The question here is at which pressure the band gap of TlCl (Cmcm) reaches 1.62 eV, to within 0.07 eV. We answer it with PBEsol calculations in the unnamed plane-wave code. Only the settings -1, 0, 0.9, 2.1, 4.5, 9, 15, 22.5 and 30 GPa are available for runs.

A first calculation at 0 GPa yields 2.18 eV.

This is above the target. With only one point, the direction is not yet clear, so we try 4.5 GPa next, which gives 1.62 eV. That is close enough to the target of 1.62 eV, and the search stops after two runs.